### Tuning the lattice parameter c of AlGa2P3 (Cc) by share of P replaced by As

Objective: find the share of P replaced by As at which the lattice parameter c of AlGa2P3 (Cc) reaches 7.44 Å within 0.01 Å. Each run is a PBEsol calculation in VASP. Runs are available only at the following settings: 0, 16.7, 50, 83.3 and 100 %.

The first run is made at 100 % and gives 7.70 Å.

First run: boundary setting, value too high. Consequently only one direction is open. The next run, with 83.3 %, returns 7.65 Å.

Assuming a linear dependence between the last two runs gives 13 %. The closest setting available, 16.7 %, yields 7.45 Å.

This value lies within the tolerance around the target of 7.44 Å, so the search stops here.